# Search over the share of Te replaced by Se for a target lattice parameter c of TaNbTe8 (P422)

Calculations with PBEsol in the unnamed plane-wave code were used to establish the share of Te replaced by Se at which TaNbTe8 (P422) attained a lattice parameter c of 6.6015 Å, with a tolerance of 0.0200 Å. The grid of settings comprised 0, 37.5, 50, 87.5 and 100 % only.

Starting at 87.5 %, we obtained 6.4083 Å. Since the value was below the target and one run gave no indication of direction, a second calculation was performed at 100 %, yielding 6.3595 Å. The straight line through the previous two runs crossed the target at about 38 %. At 37.5 %, the setting nearest to this, the value was 6.6151 Å. With this result inside the tolerance, the search ended.